The task is to pick from 14 crystals that contain tin the one whose formation energy comes within 0.10 eV/atom of -1.34 eV/atom. Calculations with MACE-MPA-0 in MACE 0.3.16 are run for one candidate at a time. We start from what earlier calculations have already established, namely the mean nearest-neighbour distance of each candidate, given in the table that follows.

| candidate | structure | mean nearest-neighbour distance (Å) |
|---|---|---|
| SiGeSn2 | Pmm2 | 2.5547 |
| Hf2GeSnO8 | P-4m2 | 1.8592 |
| SiSn | Imm2 | 2.5454 |
| ZrSnPb2O6 | Fm-3m | 2.2447 |
| Si8Ge3Sn | P3m1 | 2.4115 |
| LaNbSn2O6 | P4/mmm | 2.2498 |
| Cr3Fe3Sn2 | P-6m2 | 2.4235 |
| SiGe6Sn | Pm | 2.4625 |
| Fe3Mo3Sn2 | Amm2 | 2.5868 |
| BaZrTiSnO6 | F-43m | 2.1819 |
| CuPd3Sn4 | P-3m1 | 2.7220 |
| GeSn3O8 | Immm | 1.9877 |
| Sn9Pb3O16 | C222 | 2.1673 |
| Zr2GeSnO8 | I-42m | 1.9728 |

For crystals that contain tin, earlier results indicate that mean nearest-neighbour distance and formation energy mostly rise together: those with a larger mean nearest-neighbour distance tend to have a higher formation energy. We let this steer the search.

1. We start with Hf2GeSnO8, for which the calculation gives -2.53 eV/atom.
2. Since the result is too low, we choose Sn9Pb3O16, whose mean nearest-neighbour distance of 2.1673 Å is larger. The calculation gives -1.36 eV/atom.

The result meets the condition, so this is the crystal sought, found after two runs.